**Searching crystals that contain phosphorus for a target band gap**

We calculate the band gap of 15 crystals that contain phosphorus one by one with mBJ in VASP until one reaches 7.03 eV within 0.30 eV. We use crystal structures that were relaxed beforehand with PBEsol. We start from the known mean atomic mass of the candidates, listed below.

```
candidate  structure  mean atomic mass (u)
AlIn2AsP2      I-4m2                  65.6
AlGa3As3P         Pm                  61.5
P2O5            Fdd2                  20.3
Al3P2N        Cmc2_1                  26.2
LiZnPSe4         I-4                  59.9
In2AsP         P-4m2                  83.9
GaPN2O            Cm                  28.9
CaAgP          P-62m                  59.6
Mg6SbPN2      P4/mmm                  32.7
Al3BP4         P-43m                  27.0
KCdP          P4/nmm                  60.8
Ga2AsP         P-4m2                  61.3
In2BAsP2        Imm2                  62.9
LuPO4       I4_1/amd                  45.0
Al2B2Sb3P       Fmm2                  59.0
```

Earlier results for crystals that contain phosphorus show that those with a higher mean atomic mass mostly have a smaller band gap. This guides the choice of candidates.

1. The first candidate is LiZnPSe4, and its band gap comes out as 2.25 eV.
2. To bring the result up, we take a crystal with a lower mean atomic mass, namely P2O5 at 20.3 u. Its result is 7.09 eV.

This crystal is the one the search looks for, so it ends here.